This section searches 13 crystals of space group Pmm2 that contain selenium for one with a lattice parameter a of 4.465 Å. A deviation of 0.020 Å is allowed. Each candidate is calculated separately with PET-OMAD-S in UPET 0.3.1.

The following table gives the mean atomic mass of each candidate, which is already known.

| candidate | mean atomic mass (u) |
|---|---|
| SnPb3Se2S2 | 120.30 |
| MgZn5Se6 | 68.75 |
| MgHgTeSe | 107.87 |
| Cd2Hg2Te2SeS | 124.03 |
| Zn2Hg2Te2SeS | 112.27 |
| Cd4TeSe2S | 95.91 |
| MgCdSeS | 61.94 |
| ZnPbSeS | 95.90 |
| ZnCdTeSe | 96.09 |
| In3AgSbAsSe2 | 100.87 |
| BeCdTeSe | 82.00 |
| Zn6Te2SeS3 | 68.55 |
| BeCdSeS | 58.11 |

Earlier results for crystals of space group Pmm2 that contain selenium show a trend. Those with a higher mean atomic mass mostly have a larger lattice parameter a. We use this to guide the choice.

1. The first crystal to be calculated is Cd4TeSe2S. It gives 4.335 Å.
2. Since the value is too low, the search moves to a higher mean atomic mass. The next candidate is MgHgTeSe, with 107.87 u. It gives 4.472 Å.

The result lies within the tolerance. This crystal is the answer, found after two runs.